Among 14 crystals that contain titanium, the one with a density of states near the Fermi level of 0.61 states/eV per atom, within 0.04 states/eV per atom, is sought. The density of states near the Fermi level is calculated with PBEsol in SIESTA for one candidate at a time.

The volume per atom of each candidate, known from earlier calculations, is listed below.

| candidate | volume per atom (Å³) |
|---|---|
| TiTa3WC5 (Imm2) | 10.6 |
| TiNbCN (P-6m2) | 12.1 |
| ZrTi2PtSi4 (Pm) | 15.3 |
| TiPd2Sn (Heusler) | 16.3 |
| TiCuSb (P6_3/mmc) | 16.6 |
| Ti4CdP4S (I4/mmm) | 18.5 |
| TiCo3 (Cu3Au type) | 11.2 |
| TiMo (CsCl type) | 15.4 |
| TiPdSi2 (Pmmm) | 13.9 |
| Ti2GaC (R-3m) | 13.4 |
| TiRu (CsCl type) | 14.2 |
| TiWN2 (P-3m1) | 9.7 |
| HfTiC2 (P3m1) | 13.3 |
| TiTaNbN3 (Imm2) | 10.2 |

Among crystals that contain titanium, earlier results show that the density of states near the Fermi level is mostly higher where the volume per atom is larger. The candidates are chosen with this in mind.

1. The search starts with TiTa3WC5, which gives 0.34 states/eV per atom.
2. A larger volume per atom is sought in the next candidate because the last result lies below the target. This leads to TiNbCN, with 12.1 Å³, which gives 0.45 states/eV per atom.
3. Drawing a straight line through the last two points, the target should sit near a volume per atom of 14.3 Å³. TiRu is nearest among those left, with 14.2 Å³, and comes out at 0.26 states/eV per atom.
4. Contrary to expectation, TiRu gives a value further from the target. This indicates that the volume per atom is not all that counts, and further candidates are considered. A larger volume per atom is sought in the next candidate because the last result lies below the target. This leads to TiPd2Sn, with 16.3 Å³, which gives 0.61 states/eV per atom.

This crystal is therefore accepted as the one looked for, and the search is concluded.